Finding the pressure at which Na3Sb (P6_3/mmc) reaches a target lattice parameter c

For Na3Sb (P6_3/mmc), which pressure brings the lattice parameter c to 9.273 Å? We accept a result within 0.010 Å. Calculations are done with r2SCAN, using GPAW 26.7.0. The setting is limited to a fixed set. It can take 0, 0.5, 1 and 1.5 GPa, and nothing in between.

At 0 GPa, the first run gives 9.480 Å. So far the value is too high. Physics helps here: pressure usually shortens the lattice parameters. The next run therefore uses 0.5 GPa and gives 9.402 Å.

A straight line through the last two runs reaches the target at about 1.33 GPa. The nearest available setting is 1.5 GPa. It gives 9.267 Å. This is within the tolerance. The search ends after three runs.